For ZrHf2Ti3N6 (Cm), the biaxial strain in the (001) plane is varied until the volume per atom equals 11.019 Å³ within 0.030 Å³. Each run is a MACE-MPA-0 calculation in MACE 0.3.16. Runs are available only at the following settings: -2, -1, 0, +1 and +2 %.

At 0 %, the first result is 10.888 Å³.

Status: too low. Because stretching a crystal usually gives it more volume, the search moves to +1 %, which yields 11.018 Å³.

The result meets the target of 11.019 Å³ within tolerance. The search ends after two runs.